**The bulk modulus of crystals that contain antimony: a search for a target value**

Among 15 crystals that contain antimony, we look for a bulk modulus of 40.44 GPa. Anything within 2.00 GPa will do. The bulk modulus comes from MACE-MPA-0 calculations in MACE 0.3.16, done for one candidate after another. We already know the mean nearest-neighbour distance of every candidate from earlier calculations. Here they are.

```
candidate     structure  mean nearest-neighbour distance (Å)
Sr4Sb2O          I4/mmm                               2.8616
Mg2Ge2Sb3P           C2                               2.5162
AlInSbAs           Pmm2                               2.6047
ZnAlSbSe            R3m                               2.5298
Al3In2SbAs4          Cm                               2.5304
In4SbAs3          P-43m                               2.7172
AlGaIn2Sb4          R3m                               2.7439
Ga3Sb2As          I-4m2                               2.6022
MgZnGe2Sb4          I-4                               2.6962
Ga6In2SbAsP6         P1                               2.4268
Ni3Cu3Sb2         P-4m2                               2.6725
ZnSnSbP            Pmm2                               2.5251
Mn3Cu3SbP2          P-6                               2.4257
KNi2Sb2P2          Immm                               2.4891
GaB5Sb5As            Cm                               2.2628
```

Here a rule from crystals that contain antimony helps. As the mean nearest-neighbour distance goes up, the bulk modulus mostly goes down in these crystals. We choose accordingly.

We start with Ga3Sb2As. The result is 50.56 GPa. Too high, so the next pick has a larger mean nearest-neighbour distance. That is Ni3Cu3Sb2, at 2.6725 Å, and it comes out at 130.59 GPa. Ni3Cu3Sb2 did not behave as the rule of thumb predicts. Its result lies further from the target. So more than the mean nearest-neighbour distance is at play. On to the next step. Since the value exceeds the target, the next candidate should have a larger mean nearest-neighbour distance. This is Sr4Sb2O, at 2.8616 Å, which yields 41.16 GPa. This crystal meets the target, 40.44 GPa, and we stop after three runs.